### The formation energy of crystals that contain selenium: a search for a wanted value

Here we search 9 crystals that contain selenium for a formation energy of -1.19 eV/atom, allowing 0.04 eV/atom. The calculations use PBEsol+D3 in SIESTA and treat one candidate at a time. We already know the mean atomic mass of each crystal, and the table gives these values.

```
candidate   structure  mean atomic mass (u)
Mg5ZnSe6         Cmmm                 55.06
Ga2SeS         P6_3mc                 62.62
Bi2Te2Se         R-3m                150.43
Hg5TeSe4        I-4m2                144.64
MgZn3Se2S2       P3m1                 55.31
Cd2HgTe2Se      I-4m2                126.60
Zn3Te2Se         P3m1                 88.39
BaNa3LuSe4      P-43m                 77.46
Cd5TeSe2S2      I-4m2                 91.17
```

Earlier results for crystals that contain selenium show that those with a higher mean atomic mass mostly have a higher formation energy. We use this to guide the choice of candidates.

We begin with Bi2Te2Se, which gives -0.31 eV/atom.

The result is above the target. We therefore choose a candidate with a lower mean atomic mass, namely BaNa3LuSe4 at 77.46 u, and obtain -1.22 eV/atom.

This crystal is the one we were looking for, so the search ends here.